The task is to find, among 10 crystals of three elements, a crystal whose band gap is 3.5 eV to within 0.2 eV. The band gap is computed with revPBE in GPAW, one crystal after another. Keep in mind that the geometries come from an LDA relaxation carried out beforehand. For each candidate we already have the mean atomic mass, which is shown here.

```
candidate  structure  mean atomic mass (u)
Si2Ge3C         Imm2                  47.7
Si5GeN8          I-4                  23.2
CdHg4Te5        Imm2                 155.3
LuAlO3           R32                  50.0
LiNbO3           R3c                  29.6
Cu2BrCl         R-3m                  60.6
CaCdGe         P-62m                  75.0
Ga7InP8         P3m1                  53.2
GaCuO2           R3m                  41.3
Li2BrCl         R-3m                  32.3
```

Among crystals of three elements, a higher mean atomic mass has so far mostly gone with a smaller band gap. This guides the choice of the next candidate.

1. The first candidate is Si2Ge3C, and its band gap comes out as 0.0 eV.
2. The result is below target, so Si5GeN8, with a lower mean atomic mass of 23.2 u, is next. It gives 3.8 eV.
3. From the last two results, a linear estimate gives a mean atomic mass of about 25.1 u. Among the crystals not yet calculated, LiNbO3 is closest with 29.6 u. Its result is 3.5 eV.

The search ends here, since this is the crystal we wanted.